I looked for the strain along [11-20] under uniaxial stress at which Si3PbC4 (P3m1) has a volume per atom of 12.25 Å³, within 0.01 Å³. The runs used AM05 in SIESTA. The calculations can only be done at -0.75, 0, +0.75 and +1.5 %, so those are the values to pick from.

The starting point was +1.5 %, which gave 12.37 Å³. The value is too high. From physics, stretching a crystal usually gives it more volume. So the next run uses +0.75 %. The result is 12.31 Å³. A straight line through the two latest results hits the target near 0.00 %. The nearest setting is 0 %, and there the result was 12.25 Å³. This lies within the tolerance of the target. The search took three runs.